**Finding the strain along [001] under uniaxial stress that gives SiGe2Sn (P-4m2) a chosen mean nearest-neighbour distance**

We want the mean nearest-neighbour distance of SiGe2Sn (P-4m2) to come to 2.519 Å, give or take 0.001 Å, by changing the strain along [001] under uniaxial stress. Each run is a calculation with GFN1-xTB in tblite 0.8.0. Only the following settings are available for runs: 0, +1.2, +2.4 and +3.6 %.

The first run, at +3.6 %, gives 2.529 Å. Because stretching a crystal usually moves its atoms apart, a result that is too high points toward +1.2 %. Running at +1.2 %, we obtain 2.522 Å.

Drawing a straight line through the last two results, we expect the target near +0.2 %. We run at 0 %, the closest setting available, and obtain 2.519 Å. The value falls within the tolerance, so no further runs are needed. In all, the search took three runs.